Using VASP 6.6.1 with PBEsol, we determine the strain along [010] under uniaxial stress at which the transverse strain of PdPtSi2 (Pmn2_1) comes to -0.7 %, allowing a tolerance of 0.1 %. Runs are limited to -3, -1.5, +1.5 and +3 %, and no intermediate settings are available.

Starting at -1.5 %, we obtain 0.5 %.

So far the value is too high. It is known that a crystal that is stretched in one direction usually shrinks across it. The search therefore moves to +3 %, which gives -1.0 %.

A linear estimate from the last two results places the target near +2.1 %. We therefore run at +1.5 %, the closest available setting, and obtain -0.5 %.

The settings +1.5 % and +3 % are neighbours, and their results bracket the target of -0.7 %. Neither result is within the tolerance, so no setting satisfies the search. The best available is +1.5 %, which gives -0.5 %, while a linear estimate places the target at about +2.1 %.